Goal for SiC (zinc blende): find the pressure at which its Young's modulus reaches 462 GPa, within 1 GPa. We calculate this with PBEsol in Quantum ESPRESSO 7.5. The available settings are limited to 0, 2, 4 and 8 GPa, and the answer must be sought among these.

At 0 GPa the first run comes out at 438 GPa. First run was at the edge of the available settings, and the value fell short. That leaves only settings on one side to try. Running 2 GPa next: 445 GPa.

The linear estimate says about 6.9 GPa. We ran the nearest available setting, 8 GPa, and got 462 GPa. Close enough to 462 GPa, so we're done.